## MgP4 (P2_1/c): finding the share of P replaced by As that gives the wanted extinction coefficient at 193 nm

We want the extinction coefficient at 193 nm of MgP4 (P2_1/c) to be 2.65, give or take 0.01. The setting we change is the share of P replaced by As. Each run is an r2SCAN+rVV10 calculation in VASP. Before these calculations, the structures had been relaxed with HSE06. The calculations can be done at 0, 12.5, 50, 75 and 100 %. No other settings are available.

Our first setting is 0 %. It gives 2.72.

Since the first setting was at the end of the list and gave a value that is too high, the remaining settings all lie on one side. We take 50 %. The result is 2.65.

Target met: 50 % gives 2.65. In total we made two runs.